### Screening crystals that contain nitrogen for a target minimum direct gap

Out of 8 crystals that contain nitrogen, one is sought whose minimum direct gap equals 0.54 eV within 0.08 eV. The minimum direct gap is computed candidate by candidate with SG4 in VASP.

Previous calculations have determined the volume per atom of all candidates. The table gives these results.

<table>
<tr><th>candidate</th><th>volume per atom (Å³)</th></tr>
<tr><td>GaN (rock salt)</td><td>9.37</td></tr>
<tr><td>SrZn2N2 (P-3m1)</td><td>13.24</td></tr>
<tr><td>Ga3AlN4 (R3m)</td><td>11.09</td></tr>
<tr><td>MgGeN2 (I-42d)</td><td>11.69</td></tr>
<tr><td>HfCdN2 (I4_1/amd)</td><td>12.47</td></tr>
<tr><td>MgHfN2 (I4_1/amd)</td><td>10.96</td></tr>
<tr><td>Si3N4 (P6_3/m)</td><td>10.41</td></tr>
<tr><td>Al4GaAs3N2 (I-4m2)</td><td>17.03</td></tr>
</table>

In crystals that contain nitrogen, the minimum direct gap and the volume per atom have mostly varied in opposite directions in earlier results. The search relies on this tendency when choosing candidates. The calculation begins with HfCdN2 and yields 1.69 eV. Too high a value calls for a larger volume per atom. The candidate SrZn2N2, with 13.24 Å³, is calculated next and gives 0.53 eV. This crystal meets the target of 0.54 eV within the tolerance. Two runs were needed in total.